Target: a mean nearest-neighbour distance of 2.1353 Å for NbV2C3 (P-3m1), within 0.0030 Å. Calculations with RPBE in the unnamed code search over share of C replaced by B. Runs can be made at 0, 33.3, 66.7 and 100 % and at no other settings.

At 33.3 %, the result is 2.1445 Å.

The value exceeds the target, and the right direction is not yet clear. At 0 %, the result is 2.1342 Å.

That meets the target of 2.1353 Å within tolerance. The search stops here, after two runs.

By interpolation, about 3.6 % would give exactly 2.1353 Å.